Which of the 10 crystals of space group R3m reaches a density of 4.683 g/cm³, within 0.060 g/cm³? The candidates are calculated in turn with WC, using Quantum ESPRESSO.

The mean atomic mass is already known for each candidate and is listed below.

| candidate | mean atomic mass (u) |
|---|---|
| LaAgNCl | 74.1 |
| AlInBiAs | 106.4 |
| AgPO3 | 37.4 |
| KNbO3 | 36.0 |
| SrTiO3 | 36.7 |
| AgAsO3 | 46.2 |
| NaAgBrF | 57.4 |
| Si2GeSn | 61.9 |
| TiSiC2 | 25.0 |
| AgNO3 | 34.0 |

For crystals of space group R3m, earlier results indicate that a higher mean atomic mass mostly goes with a higher density, and the choice of candidates is guided by this.

For NaAgBrF, taken first, the result is 4.991 g/cm³. The value is above the target, which points to a lower mean atomic mass. Accordingly, AgAsO3 (mean atomic mass 46.2 u) is calculated and gives 5.543 g/cm³. The result for AgAsO3 moved away from the target, against the rule of thumb, so the mean atomic mass is not all that counts. The search continues. Since the value lies above the target, TiSiC2 follows, with its lower mean atomic mass of 25.0 u. It yields 3.566 g/cm³. A straight line through the last two results puts the target at a mean atomic mass of about 37.0 u. Of the remaining candidates, SrTiO3 comes nearest (36.7 u), and it gives 5.141 g/cm³. A linear estimate from the last two results suggests a mean atomic mass of about 33.3 u. The closest remaining candidate is AgNO3, at 34.0 u, which yields 4.662 g/cm³. The result falls within the tolerance, and the search among the crystals stops here after five runs.